## Screening crystals that contain zinc for a given density

Target: density = 4.915 g/cm³ ± 0.070 g/cm³. Candidates: 12 crystals that contain zinc. Method: r2SCAN in VASP, one candidate per run. The following table gives the known mean atomic mass of all candidates.

| candidate | mean atomic mass (u) |
|---|---|
| ZnGeCS (P3m1) | 46 |
| Sc2ZnGeO6 (P-6m2) | 32 |
| LiZnSb (P6_3mc) | 65 |
| ZnNiS4 (P2_1/c) | 42 |
| NaZn3Al (P6/mmm) | 49 |
| Zn3CdO4 (I-42m) | 47 |
| ZnCd3Se4 (Pc) | 90 |
| CaZn2Sb2 (P-3m1) | 83 |
| Zn6CdTe4Se3 (R3m) | 89 |
| MgZnCd2Hg2Te6 (C2) | 123 |
| MgZnCd2Se4 (Pm) | 79 |
| Mg2Zn3TeS4 (R3m) | 50 |

Among crystals that contain zinc, a higher mean atomic mass has in earlier results mostly gone with a higher density. The choice of candidates follows this rule.

Run 1: MgZnCd2Hg2Te6, 6.048 g/cm³. The result exceeds the target. The next candidate has a lower mean atomic mass: MgZnCd2Se4 (79 u), giving 4.916 g/cm³. This crystal is the one sought, and the search ends after two runs.